Which of 14 crystals of two elements has a volume per atom of 18.05 Å³, within 0.90 Å³? Each candidate is calculated in turn. The calculations use r2SCAN in VASP.

The mean atomic mass needs no calculation here. The known values are listed below.

\begin{tabular}{lrr}
\hline
candidate & structure & mean atomic mass (u) \\
\hline
CdI2 & P-3m1 & 122.07 \\
BN & Fmm2 & 12.41 \\
SnO2 & fluorite & 50.24 \\
NiSi & CsCl type & 43.39 \\
InSb3 & Fm-3m & 120.03 \\
MoSe2 & P6\_3/mmc & 84.63 \\
WS2 & P4\_2/nmc & 82.65 \\
InAs & NiAs type & 94.87 \\
BAs & CsCl type & 42.87 \\
CaIn & CsCl type & 77.45 \\
BaF2 & Pnma & 58.44 \\
TiB & zinc blende & 29.34 \\
PtSe2 & rutile & 117.67 \\
InSb2 & rutile & 119.45 \\
\hline
\end{tabular}

Earlier results for crystals of two elements show a trend. Those with a higher mean atomic mass mostly have a larger volume per atom. This guides the choice. The rule applies only to crystals of two elements.

The opening candidate is MoSe2, with a result of 21.16 Å³. The result is above the target. So a crystal with a lower mean atomic mass comes next: WS2, at 82.65 u. It yields 17.45 Å³. The match is found. The search ends here, after two runs.